At which strain along [001] under uniaxial stress does BP (zinc blende) reach a volume per atom of 11.55 Å³, within 0.01 Å³? We answer that by running r2SCAN calculations in the unnamed plane-wave code. Keep in mind that the choices are -2.4, -1.6, -0.8 and 0 %. We can't do a run at any other setting.

Our first run is at 0 %, and it comes out at 11.67 Å³.

The value so far is too high, and we know that stretching a crystal usually gives it more volume. That points us to −1.6 %, which gives 11.55 Å³.

That's within the tolerance of the target, so we can stop here.